The question is which pressure gives AlGaIn2S6 (P-6m2) a lattice parameter c of 15.08 Å, allowing 0.01 Å. It is settled by PBEsol calculations in VASP 6.6.1. The data cover the settings 0, 1, 2 and 4 GPa and no others.

Starting at 0 GPa yields 15.30 Å. The value so far is too high. Since pressure usually shortens the lattice parameters, the next setting is 1 GPa, on the side this points to. It gives 15.24 Å.

Drawing a straight line through the two latest results puts the target near 3.7 GPa. At 4 GPa, the nearest setting, the result is 15.08 Å. Here the result is close enough to 15.08 Å to fall within the tolerance, which ends the search.